Here the question is which of 11 crystals that contain gold has a density of 12.4 g/cm³, within 0.4 g/cm³. To answer it, I calculate the density with PBEsol in VASP, one crystal at a time.

The following list shows the mean atomic mass of all candidates, which is available before the search begins.

| candidate | mean atomic mass (u) |
|---|---|
| InAu2Pd (I-4m2) | 154 |
| InAu3 (Fmmm) | 176 |
| In2AgAu4Sn (Pmm2) | 156 |
| In4Cu3Au (P2/m) | 106 |
| KNa4AuSb2 (R-3m) | 71 |
| In3Co4Au (P-6m2) | 97 |
| Al3Ag6Au5 (P3m1) | 122 |
| LuAu4 (I4/m) | 193 |
| YScGaAu (P-42m) | 100 |
| CdAgAuSiSe4 (I-4) | 95 |
| SmAuO3 (cubic perovskite) | 79 |

Earlier results for crystals that contain gold show that those with a higher mean atomic mass mostly have a higher density. I use this to guide my choice.

1. First I calculate In3Co4Au, which gives 9.9 g/cm³.
2. That is too low, so I turn to a crystal with a higher mean atomic mass: Al3Ag6Au5, whose mean atomic mass is 122 u. It gives 12.3 g/cm³.

With this crystal I have found the one with 12.4 g/cm³, after two runs in all.